I ran PBEsol in the unnamed plane-wave code to find the strain along [010] under uniaxial stress at which Al2Ga4As3P3 (P1) reaches a volume per atom of 21.216 Å³. The tolerance was 0.020 Å³. At the moment the only settings I can compute are -3, -2, -1 and 0 %.

The first run, at -1 %, gives 21.329 Å³.

The current value is too high. The relevant fact here is that stretching a crystal usually gives it more volume. Following it, the next setting is -2 %. That run gives 21.221 Å³. This is close enough to 21.216 Å³. The search ends after two runs.